The aim is to find the pressure that brings the change in volume per atom of HgCdSe2 (P3m1) to −1.9 % with a tolerance of 0.2 %. Calculations are carried out at the MS2 level in VASP. The search is restricted to the discrete settings 1, 2, 3 and 4 GPa.

The first calculation, at 3 GPa, gives −5.2 %. The value so far is below the target. To establish the direction of change, a second run is made at 2 GPa, returning −3.6 %. From a linear estimate through the last two points, the target should lie at roughly 0.9 GPa. At 1 GPa, the closest available setting, we obtain −1.9 %. The result agrees with −1.9 % to within the tolerance, so the search ends here, after three runs in total.